## Biaxial strain in the (001) plane as a handle on the density of Pd8Mo (I4/mmm)

The question is at which biaxial strain in the (001) plane the density of Pd8Mo (I4/mmm) reaches 11.823 g/cm³, within 0.010 g/cm³. I answered it with r2SCAN calculations in the unnamed plane-wave code. For reference, the setup only allows runs at -1.5, -0.75, 0, +0.75 and +1.5 %.

The first setting tried is 0 %, which gives 11.759 g/cm³. The value so far is too low. Since stretching a crystal usually lowers its density, the next setting to try is -0.75 %, which gave 11.820 g/cm³. That sits within the tolerance of the target, so no further runs are needed. Total: two runs.